This part records a search among 12 crystals that contain phosphorus for a transverse speed of sound of 2.32 km/s, within 0.08 km/s. Each candidate was calculated on its own with PET-MAD-S 1.6 in UPET 0.3.1.

From earlier calculations I already have the mean nearest-neighbour distance of every candidate. They are listed here:

```
candidate    structure  mean nearest-neighbour distance (Å)
AlGa5As3P3          Pm                                2.395
In5As2P3           R3m                                2.577
ZnGeSbP           Pmm2                                2.440
Ga3AsPN           Imm2                                2.212
Al3PN2            P3m1                                1.964
Ga4B2Sb3P3          P1                                2.216
LiNbP2            R-3m                                2.560
Al6Sb3As2P          Cm                                2.495
Zr2Hf2PC3         R-3m                                2.347
Al3Ga3PN5         P3m1                                1.955
AlGa3P4          P-43m                                2.362
Ga4In4As3P5         P1                                2.444
```

Among crystals that contain phosphorus, the earlier calculations mostly pair a larger mean nearest-neighbour distance with a lower transverse speed of sound. I applied this rule only to crystals that contain phosphorus when choosing the next candidate. The first candidate was ZnGeSbP. Its transverse speed of sound came out as 2.47 km/s. Too high. I picked Al6Sb3As2P next, with a larger mean nearest-neighbour distance of 2.495 Å, and obtained 2.95 km/s. The result for Al6Sb3As2P moved away from the target, against the rule of thumb, so the mean nearest-neighbour distance is not all that counts here. I carried on with the search regardless. To bring the value down, I turned to a crystal with a larger mean nearest-neighbour distance. That was In5As2P3, at 2.577 Å, which gave 2.32 km/s. That matches the target of 2.32 km/s within the tolerance, which makes this crystal the one sought. The search took three runs.